## Finding the pressure that gives InPS4 (I-4) a set volume per atom

The task: find the pressure that gives InPS4 (I-4) a volume per atom of 23.8 Å³, within 0.2 Å³. We calculate with PBE in VASP 6.6.1. The runs exist for 0, 1, 2, 3 and 4 GPa, and for no other settings.

At 0 GPa the calculation gives 26.1 Å³. Physics points the way here: pressure lowers the volume per atom. With the value too high, we pick 1 GPa. The result is 24.7 Å³. We draw a straight line through the last two results. It hits the target near 1.6 GPa. We run at 2 GPa, the closest setting, and get 23.7 Å³. The result is within the tolerance, so no further run is needed.